Calculations with PBE in VASP show at which biaxial strain in the (001) plane the band gap of BaZrO3 (cubic perovskite) comes to 2.95 eV, within 0.02 eV. The available settings are 0, +1.5, +3 and +4.5 %. No others can be used.

A first run at 0 % gives 3.12 eV.
The search started from an extreme setting. That run gave a value that was too high. All remaining settings therefore lie on one side. The next choice was +1.5 %, which gave 3.00 eV.
The step helped but was too small. Going on to +3 % gives 2.88 eV.
The search ends without a match. The settings +1.5 % and +3 % are neighbours, and the target of 2.95 eV lies between their results. Neither result is within the tolerance. The closest is +1.5 %, with 3.00 eV. A straight line between the two results reaches the target at about +2.1 %.